Picking a candidate from crystals with the half-Heusler structure by longitudinal speed of sound

The question is which of 12 crystals with the half-Heusler structure has a longitudinal speed of sound of 5.471 km/s, within 0.100 km/s. We calculate the longitudinal speed of sound one candidate at a time with WC in GPAW. Each candidate's mean atomic mass is known beforehand and is listed here.

```
candidate  mean atomic mass (u)
ZrCoP                     60.38
ScNiBi                   104.21
HfInAu                   163.43
ZrNiSn                    89.54
ScPdAs                    75.43
HfNiSn                   118.63
ZrCoAs                    75.03
ScPdP                     60.78
TiInAu                   119.89
ScNiP                     44.87
HfNiGe                   103.27
ScNiSb                    75.14
```

Among crystals with the half-Heusler structure, those with a higher mean atomic mass mostly have a lower longitudinal speed of sound, judging by earlier results. That shapes which candidate we try.

The first candidate is ScNiBi, and its longitudinal speed of sound comes out at 4.534 km/s.

Too low. Next is ZrCoAs, whose mean atomic mass is lower at 75.03 u, and it gives 6.061 km/s.

A linear estimate from the last two points lands at about 86.30 u for mean atomic mass. The closest remaining candidate is ZrNiSn (89.54 u), which gives 5.495 km/s.

This is the crystal we were looking for, so the search stops after three runs.